# Exercise: the biaxial strain in the (10-10) plane that gives MoP (WC type) a chosen mean nearest-neighbour distance

Find the biaxial strain in the (10-10) plane at which MoP (WC type) has a mean nearest-neighbour distance of 2.4630 Å, within 0.0010 Å. The runs use r2SCAN in the unnamed code. Only the settings 0, +1.5, +3 and +4.5 % can be used for runs.

At +3 %, the first run gives 2.4713 Å.

So far the result is too high, and stretching a crystal usually moves its atoms apart. This points to 0 %, which gives 2.4533 Å.

A straight line through the last two runs reaches the target at about +1.6 %. The nearest available setting is +1.5 %, which gives 2.4624 Å.

Close enough to 2.4630 Å, within the tolerance. Done.